## Finding the right biaxial strain in the (001) plane for a target mean nearest-neighbour distance in InBN2 (P-4m2)

At which biaxial strain in the (001) plane does the mean nearest-neighbour distance of InBN2 (P-4m2) come to 1.8062 Å, within 0.0008 Å? I tried to answer this with PBE calculations in CP2K. Only the following settings could be computed: -1, -0.5, 0, +0.5 and +1 %.

I began with -0.5 %, which gives 1.7935 Å. So far the value was too low. It is well established that stretching a crystal usually moves its atoms apart, so the next setting to try was +0.5 %, and it gave 1.8020 Å. The linear estimate from the last two runs is about +0.99 %. The nearest setting I can use is +1 %, which gives 1.8062 Å. That is close enough to the target of 1.8062 Å, so the search ends after three runs.